I am looking for a crystal among 12 crystals of space group P-4m2 whose longitudinal speed of sound is 8.6 km/s, give or take 0.2 km/s. Each candidate is calculated separately with PET-OMAD-S in UPET.

For each candidate I already have the mean atomic mass:

| candidate | mean atomic mass (u) |
|---|---|
| YTaGa3Ag3 | 100.33 |
| Cd3HgS4 | 83.26 |
| Si7C | 26.08 |
| Ga2AsP | 61.34 |
| GaIn3P4 | 67.26 |
| GaBP2 | 35.62 |
| YScPt2Sb2 | 127.92 |
| Ga2AsN | 57.09 |
| GaIn3Sb2As2 | 100.94 |
| GeSiC2 | 31.18 |
| In3CuSb2Te2 | 113.34 |
| Si2GeSn | 61.88 |

Earlier results for crystals of space group P-4m2 show that those with a higher mean atomic mass mostly have a lower longitudinal speed of sound. This relation guides the choice among the candidates. The first calculation, for GaIn3Sb2As2, gives a longitudinal speed of sound of 3.8 km/s. The value lies below the target, which points to a lower mean atomic mass. The next candidate is Si7C, with 26.08 u, and it yields 8.6 km/s. This is the crystal I was looking for, so the search ends here.